# Step by step: matching a target volume per atom among crystals of four elements

We have 14 crystals of four elements, and we want to find one with a volume per atom of 24.2 Å³, within 0.8 Å³. The volume per atom is calculated with PET-OMAD-S in UPET, one candidate at a time. We already know the mean atomic mass of every candidate. It is shown in the table below.

| candidate | structure | mean atomic mass (u) |
|---|---|---|
| Sc2Al3Ga2N7 | Cm | 29 |
| ZnCdW2O8 | P2 | 56 |
| K2AuBiI6 | Fm-3m | 125 |
| BeCd2TeSe2 | P3m1 | 87 |
| NbSbAs2I2 | Imm2 | 103 |
| NaLiSn4As4 | P2/m | 80 |
| Hf2SiGeO8 | Pmmm | 49 |
| NaLiZn3Te4 | F-43m | 82 |
| MgZn3Se2S2 | Cm | 55 |
| Si2GeSnC2 | I-4m2 | 45 |
| SiGePbC | R3m | 80 |
| AlGa2In2As5 | R3m | 77 |
| TaMoCN | R3m | 76 |
| HfAlWC | P-6m2 | 100 |

Among crystals of four elements, a higher mean atomic mass mostly goes together with a larger volume per atom, as earlier results show. This gives us a useful hint for choosing the next candidate.

To begin, we calculate Sc2Al3Ga2N7 and obtain a volume per atom of 9.5 Å³.

Too low, so next comes AlGa2In2As5 with a higher mean atomic mass of 77 u, giving 25.0 Å³.

This lies close enough to 24.2 Å³, so the search ends with this crystal after two runs.